### Band gap of CaTe (rock salt) as a function of strain along [001] under uniaxial stress

For CaTe (rock salt), we look for the strain along [001] under uniaxial stress that brings the band gap to 1.52 eV, to within 0.01 eV, using revPBE calculations in Elk. Before these calculations, the crystal structures were relaxed with PBEsol. For this, the options are -2, -1, 0, +1 and +2 %, with nothing outside that list.

The search opens with a run at 0 %. The result is 1.50 eV. The result falls short of the target. To see which way to go, a second run at +2 % follows, giving 1.55 eV. Drawing a straight line through the last two results puts the target near +0.8 %. We run the nearest available setting, +1 %, and get 1.52 eV. This result is within tolerance, and the search is done.

The table below lists every run described above, in the order in which it was made.

| strain (%) | band gap (eV) |
|---|---|
| 0 | 1.50 |
| 2 | 1.55 |
| 1 | 1.52 |